We seek the biaxial strain in the (0001) plane at which SiP2O7 (P6_3/m) has a band gap of 6.09 eV, within 0.02 eV. The answer comes from PBEsol calculations in VASP 6.6.1. Only the settings -1.5, 0, +1.5 and +3 % are available for runs.

At 0 %, the first run yields 6.00 eV. The value is too low. A single run gives no direction, so we try −1.5 %. The result is 6.10 eV. The value falls within the tolerance. The search took two runs in all.